The task was to find, among 8 crystals of space group P-6c2, one whose band gap on the k-point mesh was 3.6 eV within 0.1 eV. Candidates were calculated one at a time with r2SCAN in VASP. Before these calculations, the crystal structures were relaxed with PBE+U. A gap below 0.1 eV counts as zero. For guidance, the mean atomic mass was already available for every candidate, as listed.

```
candidate  mean atomic mass (u)
BaCrSi3O9                    30
NaZn3FeF9                    32
KBe3NiF9                     21
RbCoP3O9                     27
RbVSi3O9                     26
KMnP3O9                      24
CsZn3CoF9                    40
CsMn3MoO9                    38
```

Among crystals of space group P-6c2, earlier results had shown that the band gap on the k-point mesh was mostly smaller where the mean atomic mass was higher. We used this to pick candidates. The band gap on the k-point mesh of RbCoP3O9, the first candidate, was 0.0 eV. The result was below the target, so KBe3NiF9 came next, at a lower mean atomic mass of 21 u. It gave 3.6 eV. This was the crystal the search had been looking for, found after two runs.